Worked example: the share of Ni replaced by Ag at which NiPd (C2/m) reaches a given lattice parameter a

At what share of Ni replaced by Ag does the lattice parameter a of NiPd (C2/m) reach 8.8696 Å, to within 0.0020 Å? We answer this with calculations using EAM in LAMMPS. The settings at which a run can be made are 0, 5.56, 8.33 and 12.5 %, and none besides.

A first calculation at 0 % yields 8.8261 Å. With the first run made at a limit of the range and its value too low, settings on only one side are left for consideration. 5.56 % is selected next. The result is 8.8498 Å. A linear estimate from the last two runs puts the target at roughly 10.2 %. The nearest setting we can use is 8.33 %, and there the result is 8.8599 Å. The straight line through the last pair of points crosses the target at about 11.0 %, so the next run is at 12.5 %, the nearest setting. It yields 8.8686 Å. This is within the tolerance, so the search stops here.